The task is to find, among 12 crystals of four elements, a crystal whose maximum instantaneous d-shell moment is 4.82 μB within 0.10 μB. Calculations with PBEsol+DMFT in w2dynamics treat one candidate after another. The structures used here had first been relaxed with HSE06. The DMFT results are for the paramagnetic state at 600 K.

Known from earlier work, the maximum lasting d-shell moment of each candidate is shown below.

| candidate | max. lasting moment of a d shell (μB) |
|---|---|
| Zr4PdPt3Ge4 (P-43m) | 0.019 |
| Mg2HfTiO6 (R3) | 0.000 |
| Ca2YRuO6 (C2/m) | 2.395 |
| RuPb2BiO6 (Fm-3m) | 2.406 |
| La2TaNbS8 (C2) | 0.073 |
| MgMnW2O8 (P2) | 4.796 |
| Ba2RuBO6 (Fm-3m) | 2.263 |
| Rh3IrSb4Se4 (R3) | 0.039 |
| SrMnTeO6 (P312) | 2.965 |
| Ag4WMoO8 (F-43m) | 0.000 |
| MgMnW2O8 (P-1) | 4.802 |
| Ca2AlRuO6 (Fm-3m) | 2.238 |

For crystals of four elements, previous calculations show a trend: the maximum lasting d-shell moment and the maximum instantaneous d-shell moment mostly rise together. A larger maximum lasting d-shell moment therefore suggests a larger maximum instantaneous d-shell moment.

First comes SrMnTeO6, whose maximum instantaneous d-shell moment is 3.17 μB.

The last value is too low. A larger maximum lasting d-shell moment points to MgMnW2O8 (P-1), at 4.802 μB, which gives 4.82 μB.

This result lies within the tolerance, which identifies the crystal being searched for.